Among 12 crystals that contain zirconium, I searched for one whose mean nearest-neighbour distance equals 2.6854 Å to within 0.0200 Å, using PBEsol calculations in GPAW 26.7.0, one candidate at a time. I used the already known mean atomic masses of the candidates, collected in the following table.

| candidate | structure | mean atomic mass (u) |
|---|---|---|
| Sc2ZrAs2S2 | Pmmm | 56.44 |
| Zr2TiNbSi4 | Pm | 54.45 |
| Ba3ZrTi2O9 | P4mm | 49.53 |
| YZrHCl | R3m | 54.15 |
| ZrHfTi2Si8 | C222 | 49.18 |
| YZrFe4 | F-43m | 67.25 |
| ZrTi3N4 | Pm-3m | 36.36 |
| ZrTa3Si4 | Pm | 93.30 |
| ZrNb3Si2Ge2 | Pmm2 | 71.42 |
| ZrNb3N4 | Pm-3m | 53.25 |
| ZrHfNbSe6 | P3m1 | 92.94 |
| ZrTi2C3 | I4/mmm | 37.17 |

Among crystals that contain zirconium, a higher mean atomic mass has mostly gone with a larger mean nearest-neighbour distance in earlier results, and I chose candidates accordingly.

1. For the first candidate, ZrTi2C3, the calculation gives 2.1394 Å.
2. Because this is too low, I picked ZrHfNbSe6 next, with a higher mean atomic mass (92.94 u). The calculation yields 2.7435 Å.
3. Because this is too high, I picked ZrNb3Si2Ge2 next, with a lower mean atomic mass (71.42 u). The calculation yields 2.6317 Å.

I stopped the search at this point. The results and the search rule put the wanted mean atomic mass between 71.42 u and 92.94 u, but no untried candidate lies in this interval. Of the crystals I computed, ZrNb3Si2Ge2 came closest, at 2.6317 Å.